# Selecting among crystals of space group R-3c by mean nearest-neighbour distance

There are 11 crystals of space group R-3c to choose from. The aim is a mean nearest-neighbour distance of 1.4839 Å, within 0.0300 Å. Candidates are calculated one after the other with CHGNet 0.3.0 in the chgnet package.

The mean atomic mass of all candidates is already available. It is listed below.

```json
[
  {"candidate": "LiNO3", "mean atomic mass (u)": 14},
  {"candidate": "InBO3", "mean atomic mass (u)": 35},
  {"candidate": "LuBO3", "mean atomic mass (u)": 47},
  {"candidate": "Sr3CoIrO6", "mean atomic mass (u)": 55},
  {"candidate": "SO3", "mean atomic mass (u)": 20},
  {"candidate": "Sr3ZnIrO6", "mean atomic mass (u)": 56},
  {"candidate": "CdCO3", "mean atomic mass (u)": 34},
  {"candidate": "FeBO3", "mean atomic mass (u)": 23},
  {"candidate": "LiTaO3", "mean atomic mass (u)": 47},
  {"candidate": "AlBO3", "mean atomic mass (u)": 17},
  {"candidate": "YAlO3", "mean atomic mass (u)": 33}
]
```

Earlier results for crystals of space group R-3c help here. In them, mean atomic mass and mean nearest-neighbour distance mostly increase together. The choice of candidate follows from this.

LuBO3 is the first candidate. It gives a mean nearest-neighbour distance of 1.5574 Å.

The result is too high. The search moves to a lower mean atomic mass. The next candidate is CdCO3, at 34 u. It yields 1.5082 Å.

This is within the tolerance of the target. This crystal is the one we were looking for.